Among 13 crystals that contain titanium, a crystal is sought whose formation energy is -0.65 eV/atom, to within 0.10 eV/atom. For this purpose the formation energy is calculated candidate by candidate with PBEsol using Quantum ESPRESSO 7.5.

Values of the mean nearest-neighbour distance are available from earlier calculations for all candidates and are summarised in the following table.

```
candidate	structure	mean nearest-neighbour distance (Å)
Ba3Ti2SnO9	P4/mmm	2.156
HfTiC2	P4/mmm	2.231
ZrTi7Si8	Amm2	2.593
BaMgHfTiO6	F-43m	2.134
Sr2HfTiO6	Pmm2	2.081
TiAu4	I4/m	2.787
Ca2TiSnO6	P4/mmm	2.093
LiTiO2	I4_1/amd	2.014
TiTa2Si6	C222	2.553
Zr4TiN5	R-3m	2.234
Ti3Nb3Al2C4	P3m1	2.251
Ba2ScTiO6	Fm-3m	2.158
Ti2SiPb	P-6m2	2.617
```

Among crystals that contain titanium, earlier results indicate that the formation energy is mostly higher where the mean nearest-neighbour distance is larger. The candidates are selected with this in mind.

As the first candidate, TiAu4 is taken. Its formation energy comes out as -0.33 eV/atom.

Since the value exceeds the target, a candidate with a smaller mean nearest-neighbour distance is chosen, namely Ti2SiPb (2.617 Å). The calculation yields -0.21 eV/atom.

The calculation for Ti2SiPb leads away from the target, contrary to the rule of thumb. Other factors besides the mean nearest-neighbour distance must be involved, and the search is resumed. A crystal with a smaller mean nearest-neighbour distance is needed because the last value is too high. The choice falls on TiTa2Si6 (mean nearest-neighbour distance 2.553 Å), which gives -0.63 eV/atom.

This crystal meets the target of -0.65 eV/atom within the tolerance and is thus the one that was sought. The search required three runs.